# Finding the strain along [010] under uniaxial stress that gives Na4AgCl5 (Immm) a chosen volume per atom

Here we search for one setting. What strain along [010] under uniaxial stress brings the volume per atom of Na4AgCl5 (Immm) to 22.70 Å³? We accept any result within 0.01 Å³. The runs use UPET 0.3.1 with PET-OMat-S. The answer must come from the settings we can actually run. Those are -1.5, -1, -0.5 and 0 %, and only those.

Run one, at 0 %, gives 22.86 Å³. Physics tells us that stretching a crystal usually gives it more volume. The value is too high, so we step to -0.5 %. The result is 22.81 Å³. Draw a straight line through the last two runs. It reaches the target at about -1.60 %. The nearest available setting is -1.5 %. It gives 22.70 Å³. That meets the tolerance. No further runs are needed.